Goal: a formation energy of 0.346 eV/atom, within 0.080 eV/atom, among 12 crystals of three elements. Candidates are calculated singly with r2SCAN in the unnamed plane-wave code. The following table gives the known mean atomic mass for every candidate.

| candidate | structure | mean atomic mass (u) |
|---|---|---|
| Al4CoPt3 | R3 | 94.01 |
| MgCuSn | half-Heusler | 68.85 |
| ZnPb2H6 | I4/mmm | 53.98 |
| CuAuSn2 | P-3m1 | 124.48 |
| CaCuP | P6_3/mmc | 44.87 |
| MgCo2O4 | Pmmn | 29.45 |
| Fe2IrSn | F-43m | 105.66 |
| Mg4Te3Se | P-4m2 | 69.87 |
| Au2PtIr | P-6m2 | 195.31 |
| CaNiCl3 | cubic perovskite | 41.02 |
| NbAsO4 | Cmmm | 38.64 |
| TaNbAl6 | P4/mmm | 54.47 |

Among crystals of three elements, a higher mean atomic mass mostly goes with a higher formation energy, as earlier results show. The search uses this to pick candidates.

First comes CaCuP, whose formation energy is -0.998 eV/atom. This is too low, so the next candidate has a higher mean atomic mass: CuAuSn2, at 124.48 u. It gives -0.081 eV/atom. The result is too low. With a higher mean atomic mass of 195.31 u, Au2PtIr is next and gives 0.267 eV/atom. This crystal is the one sought, and the search ends.